This section follows a search for the biaxial strain in the (0001) plane that gives InN (wurtzite) a mean nearest-neighbour distance of 2.179 Å, within 0.001 Å, the mean nearest-neighbour distance being calculated with PBE in GPAW 26.7.0. It should be kept in mind that the available settings are restricted to 0, +0.5, +1 and +1.5 %, and no calculation can be performed between or beyond them.

The first run, at +0.5 %, gives 2.184 Å. It is known that stretching a crystal usually moves its atoms apart. With the current value too high, this fixes the side on which the search must continue, and the run with 0 % returned 2.179 Å. This meets the target 2.179 Å within the tolerance, which concludes the search after two runs.